Goal: find which of 14 crystals of space group P3m1 that contain tin has a mean nearest-neighbour distance of 2.5879 Å, within 0.0400 Å. Candidates are calculated one at a time with PET-MAD-S 1.6 in UPET. The mean atomic mass of each candidate is already known:

| candidate | mean atomic mass (u) |
|---|---|
| Si3Ge2Sn3C4 | 52.81 |
| GeSn3C2 | 75.46 |
| Ge7Sn | 78.39 |
| PtSi2SnC2 | 65.66 |
| HfSiSnC | 84.32 |
| GeSn2Pb | 129.31 |
| Ge3Sn | 84.15 |
| AuPtSnBi | 179.94 |
| InAg2Sn | 112.32 |
| K2Sn2SbP | 78.06 |
| ZnSnAs2 | 83.48 |
| CsRbSnF6 | 50.12 |
| Hf3SnO8 | 65.18 |
| Ta2SiSnC4 | 69.59 |

In earlier results for crystals of space group P3m1 that contain tin, the mean nearest-neighbour distance is mostly larger where the mean atomic mass is higher. This is used to pick candidates.

The first candidate is CsRbSnF6, with a mean nearest-neighbour distance of 2.2125 Å.

Below target. The next candidate, HfSiSnC, has a higher mean atomic mass of 84.32 u and gives 2.2671 Å.

Since the value is too low, we pick InAg2Sn, whose mean atomic mass is higher at 112.32 u. The result is 2.9805 Å.

With all three runs done, the search has not reached its target of 2.5879 Å. The mean atomic mass sought should fall between 84.32 u and 112.32 u, as the results and the search rule indicate, but the untried candidates all lie outside that range. The closest value, 2.2671 Å, belongs to HfSiSnC.